We look for the biaxial strain in the (110) plane at which the in-plane stress of KCl (rock salt) reaches 0.617 GPa within 0.070 GPa, and answer this with PET-OMAD-S calculations in UPET. The available settings are -2, -1, +1 and +2 %, and no others.

The first run, at -1 %, gives -0.344 GPa. So far the result is too low, and more stretching needs more tensile stress. The search therefore continues with +2 % and obtains 0.606 GPa. With this value inside the tolerance, no further run is needed.